### Finding the share of Zn replaced by Be at which ZnSe (zinc blende) reaches a set Poisson's ratio

I want the share of Zn replaced by Be at which ZnSe (zinc blende) has a Poisson's ratio of 0.306, to within 0.004. The runs are PET-OMAD-S calculations in UPET. I can only run the calculations at 0, 25, 50, 75 and 100 %.

Run 1, at 50 %, gives 0.265. Too low, and the direction is unknown after one run. Second run at 75 %: 0.248. Wrong direction. Next run at 25 %, on the other side: 0.280. Right direction, too small a step. Next run at 0 %: 0.305. The result matches the target of 0.306 closely enough, so I end the search.